The question addressed here is at which pressure the lattice parameter a of Si7Sn3C2 (P3m1) reaches 3.837 Å, within 0.007 Å, and calculations with VASP 6.6.1 at the PBEsol level are used to answer it. It should be kept in mind that the available settings are limited to 0, 2, 4, 6 and 8 GPa.

The first run, at 0 GPa, gives 3.915 Å. The result so far was too high, and since pressure usually shortens the lattice parameters, the next run used 2 GPa, which gave 3.876 Å. Linear estimation from the two most recent results places the target near 4.0 GPa. The closest setting on offer is 4 GPa, where the result is 3.841 Å. This lies within the tolerance, and the search ended there.

The runs described above are collected in the following table in the order in which they were carried out.

```
pressure (GPa)	a (Å)
0	3.915
2	3.876
4	3.841
```